# Finding the strain along [110] under uniaxial stress that gives Al2CoNi2Ge (P4mm) a set density of states near the Fermi level

At which strain along [110] under uniaxial stress does the density of states near the Fermi level of Al2CoNi2Ge (P4mm) come to 0.51 states/eV per atom, within 0.01 states/eV per atom? We find out with PBE in CP2K. We restrict the search to the settings we can compute, which are -2.4, -1.2, 0, +1.2 and +2.4 %.

The first run, at -1.2 %, gives 0.46 states/eV per atom. This is below the target. We do not yet know the direction, so a second run at -2.4 % follows. It yields 0.44 states/eV per atom. The last step goes the wrong way. We turn to +1.2 %, on the other side. It gives 0.51 states/eV per atom. This meets the target of 0.51 states/eV per atom. The search ends.